The question considered is which biaxial strain in the (100) plane brings the effective electron mass of ZrHfTiSiO8 (P2) to 0.885 mₑ, with a tolerance of 0.004 mₑ. It is answered by LDA calculations in SIESTA. The search is restricted to the computed settings, namely -2, -1, 0, +1 and +2 %.

At +1 %, the initial calculation yields 0.949 mₑ. The value is higher than required. A second run, at −1 %, is needed to see which way it changes, and it gives 0.903 mₑ.

A straight line through the last two runs reaches the target at about −1.8 %. The nearest available setting is −2 %, which gives 0.888 mₑ. The result is close enough to 0.885 mₑ, so no further runs are needed. The search took three runs.